Matching a target degree of spin polarisation near the Fermi level within crystals that contain iridium

Aim: among 9 crystals that contain iridium, find one with a degree of spin polarisation near the Fermi level of 23 %, within 1 %. Candidates are calculated one by one with r2SCAN in VASP 6.6.1. Relaxation of the structures was done earlier with PBE, not with the method used here.

The table gives the known mean atomic mass for every candidate.

| candidate | structure | mean atomic mass (u) |
|---|---|---|
| Co2Ir | I4/mmm | 103 |
| Co2IrRu | C2/m | 103 |
| FeIr3 | Cu3Au type | 158 |
| LiIrF6 | R-3 | 39 |
| Al3CoNiIr | P4mm | 65 |
| Fe2NiIr | P3m1 | 91 |
| NiCuIr | P3m1 | 105 |
| Co2NiIr | Pmm2 | 92 |
| Co7Ir3 | P3m1 | 99 |

Among crystals that contain iridium, those whose mean atomic mass is higher have mostly shown a lower degree of spin polarisation near the Fermi level in earlier results. The search uses this as a guide. The search starts with Co7Ir3, which gives 44 %. To come down, the next choice is Co2Ir, whose mean atomic mass of 103 u is higher. It gives 47 %. Against the rule of thumb, Co2Ir lands further from the target. The mean atomic mass alone does not decide the result, and the search continues. To come down, the next choice is FeIr3, whose mean atomic mass of 158 u is higher. It gives 22 %. That matches the target of 23 %, so this is the crystal sought, found after three runs.